### Searching among crystals of 5 elements for a given band gap

The goal is a crystal with a band gap of 0.74 eV, within 0.09 eV, from among 10 crystals of 5 elements. Each candidate is computed separately using PBEsol in Quantum ESPRESSO.

The formation energy of each candidate is known from earlier calculations and is listed below.

| candidate | structure | formation energy (eV/atom) |
|---|---|---|
| Zn4Cd6Te3SeS6 | P1 | −0.5617 |
| TaNbW2Si6Ge2 | Pc | −0.4131 |
| ZrHfNbMoO8 | P2 | −2.8117 |
| Ga2In2SbAs2P | Pm | −0.1746 |
| BaAlAsO3F2 | P-62c | −2.4884 |
| ZnCdWMoO8 | P2 | −1.8655 |
| Al3Ga3Sb2As3P | P31m | −0.2907 |
| Ga12BiSb2As3P6 | P1 | −0.2376 |
| BaCaZrTiO6 | P4mm | −3.2396 |
| BaSrHf2Au4Bi4 | R3m | −0.3761 |

Among crystals of 5 elements, a higher formation energy has mostly gone with a smaller band gap in earlier results. The choice of candidates follows this.

The calculation for Ga12BiSb2As3P6, the first candidate, yields 0.00 eV. The result falls short of the target. The next candidate should have a lower formation energy, and Zn4Cd6Te3SeS6, at −0.5617 eV/atom, is chosen. It yields 0.73 eV. The result matches the target of 0.74 eV within the tolerance. This crystal is the one looked for.